At which biaxial strain in the (11-20) plane does the density of W2MoO9 (P-3m1) reach 6.014 g/cm³, within 0.010 g/cm³? Calculations with PET-OMat-S in UPET 0.3.1 are used to answer this question. Within this study, a crystal can be computed at -1.2, 0, +1.2 and +2.4 % only.

An initial run is made at 0 %, and it gives 5.923 g/cm³. It is well established that stretching a crystal usually lowers its density. As the current result was too low, the setting -1.2 % was the sensible next choice, and it returned 6.018 g/cm³. The result falls within the tolerance, which concludes the search. If the value is interpolated between runs, 6.014 g/cm³ itself corresponds to roughly -1.15 %.